# Target density for W3MoSe8 (P-6m2): search over the biaxial strain in the (0001) plane

At which biaxial strain in the (0001) plane does the density of W3MoSe8 (P-6m2) reach 8.74 g/cm³, within 0.02 g/cm³? We answer this with MACE-MPA-0+D3(BJ) calculations in MACE 0.3.16. Only the settings -3, -2, -1 and 0 % can be used.

The search begins at 0 %, which gives 8.62 g/cm³. The current result is too low. It is known that stretching a crystal usually lowers its density. This points to -1 %, which gives 8.75 g/cm³. This is within the tolerance, so the search ends. The exact target of 8.74 g/cm³ lies at about -0.92 %, by interpolation between runs.